Screening crystals of space group Imm2 by minimum direct gap

Looking for a minimum direct gap of 1.33 eV within 0.04 eV among 8 crystals of space group Imm2, calculating one candidate at a time with rev-vdW-DF2 in Quantum ESPRESSO. The mean atomic mass of each candidate is already known:

| candidate | mean atomic mass (u) |
|---|---|
| Mo2TeSe3 | 92.7 |
| Pb4SeS3 | 125.5 |
| WMo3Te2S6 | 76.6 |
| GaB3N4 | 19.8 |
| WTeSe | 130.1 |
| AlB3SbN3 | 27.9 |
| VReMo2S8 | 57.1 |
| VReW2S8 | 71.8 |

Earlier work on crystals of space group Imm2 suggests a rule of thumb: where the mean atomic mass is higher, the minimum direct gap is mostly smaller. We follow it here. First candidate: WMo3Te2S6, with a minimum direct gap of 0.67 eV. Below target. Next is GaB3N4, with a lower mean atomic mass (19.8 u). Result: 2.14 eV. From a straight line through the last two results, we'd want a mean atomic mass near 51.1 u. VReMo2S8 comes nearest (57.1 u) and gives 1.16 eV. That falls short. Trying a lower mean atomic mass with AlB3SbN3 (27.9 u) gives 1.80 eV. Stopping the search for now, with the target of 1.33 eV not reached. Based on the rule behind the search and the results in hand, the crystal would need a mean atomic mass in the range 27.9 u to 57.1 u, and none of the remaining candidates is in that range. The closest value came from VReMo2S8: 1.16 eV.